A density of 5.65 g/cm³, within 0.02 g/cm³, was sought for BaTiO3 (R3m) by varying the biaxial strain in the (0001) plane. All runs were performed with PET-OMat-S+D3(BJ) in UPET 0.3.1. The settings available for the runs are limited to -2.4, -1.2, 0, +1.2 and +2.4 %.

The search was begun at 0 %, where 5.89 g/cm³ was obtained. The result up to this point was too high. This, together with the fact that stretching a crystal usually lowers its density, led to +2.4 % being calculated next, and 5.65 g/cm³ was obtained. As this falls within the tolerance, no further settings were examined.